At which pressure does the lattice parameter a of MgSn5O6 (P4mm) come to 3.8284 Å, within 0.0030 Å? This is answered with calculations in VASP, using PBE+D3(BJ). Calculations are available only at 0, 2, 4, 6 and 8 GPa.

At 6 GPa, the first run gives 3.8107 Å. The last value was too low. It is known that pressure usually shortens the lattice parameters. We therefore try 4 GPa. With this setting the result is 3.8264 Å. This is within the tolerance of the target. The search stops here.